**Finding the biaxial strain in the (0001) plane that gives Cs4CdNi3F12 (R-3m) a chosen band gap**

For Cs4CdNi3F12 (R-3m), the question is at which biaxial strain in the (0001) plane the band gap reaches 1.06 eV, within 0.01 eV. Calculations with PBEsol in GPAW 26.7.0 answer it one run at a time. Only the following settings can be computed: 0, +1.2, +2.4 and +3.6 %.

At +1.2 %, the starting point, the result is 1.10 eV. The value is above the target, but from one run we cannot yet tell which way the setting should change. A second run at +2.4 % gives 1.06 eV. With this, the target of 1.06 eV is met within the tolerance, and no further runs are needed.